This report tracks a search among 12 crystals that contain magnesium for an effective electron mass of 0.33 mₑ within 0.01 mₑ, using PBEsol in GPAW, one candidate per run. Earlier calculations have already provided the minimum direct gap of every candidate:

```
candidate   structure  minimum direct gap (eV)
CsRbMg2F6      P4/mmm                     7.04
SrMgO4           I422                     2.79
MgGePN           P3m1                     1.85
KMgSb          P4/nmm                     1.34
Mg4ZrSnO8       F-43m                     2.63
Mg2ZnHgTe4         Cm                     0.94
Mg6Te2SeS3       P3m1                     1.38
Mg3Se2S          P3m1                     2.56
Mg4Te3Se        P-4m2                     2.12
Mg4TiSnO8       F-43m                     3.00
MgZn5O6            R3                     1.10
MgCd3SeS3        P3m1                     1.00
```

The choice is guided by earlier results for crystals that contain magnesium: there, a larger minimum direct gap mostly means a larger effective electron mass.

Run 1, SrMgO4: 0.87 mₑ.

This is too high, so next is a crystal with a smaller minimum direct gap: Mg2ZnHgTe4, with 0.94 eV. It gives 0.10 mₑ.

A straight line through the last two results meets the target at a minimum direct gap of about 1.49 eV, so we calculate Mg6Te2SeS3, the nearest remaining at 1.38 eV, and get 0.23 mₑ.

A linear estimate from the last two results places the target near a minimum direct gap of 1.72 eV. The closest remaining candidate is MgGePN, at 1.85 eV, which gives 0.30 mₑ.

The last two results, joined by a straight line, point to a minimum direct gap near 2.05 eV. Among those left, Mg4Te3Se at 2.12 eV is closest, and it gives 0.19 mₑ.

With Mg4Te3Se, the value moved away from the target despite the guide, so minimum direct gap does not account for everything. Further candidates follow. Since the value is too low, we pick Mg4ZrSnO8, whose minimum direct gap is larger at 2.63 eV. The result is 0.33 mₑ.

With the target, 0.33 mₑ, met, this is the crystal sought. The search ends after six runs.